The question for InAg2Sn (Cmmm) is at which biaxial strain in the (010) plane its in-plane stress reaches 1.41 GPa, within 0.20 GPa. We answer it with PET-MAD-S 1.6 calculations in UPET 0.3.1. The setup allows runs at -2, -1, +1 and +2 % only, and nothing in between.

Our first calculation was done at +1 %. It gives 0.83 GPa.

Our current value was too low. Physics helps here: more stretching needs more tensile stress. That fixes the side of the next setting, +2 %, and the run there gave 1.48 GPa.

The value is within the tolerance, and we stopped the search at this point, after two runs in total.

An interpolation between the runs puts the exact value of 1.41 GPa at about +1.89 %.